## Pressure and the density of Ga2GeS4 (R-3m)

The task is to find the pressure at which the density of Ga2GeS4 (R-3m) reaches 4.394 g/cm³, within 0.030 g/cm³. rev-vdW-DF2 calculations in VASP 6.6.1 provide the answer. The available runs cover 0, 2, 4 and 8 GPa and no settings in between.

The search begins at 0 GPa, which gives 4.205 g/cm³. The current result is too low, and pressure raises the density. The search therefore tries 4 GPa next and obtains 4.516 g/cm³. The linear estimate from the last two runs puts the target near 2.4 GPa. We run the closest setting, 2 GPa, and get 4.379 g/cm³. This meets the target: 2 GPa gives 4.379 g/cm³, after three runs.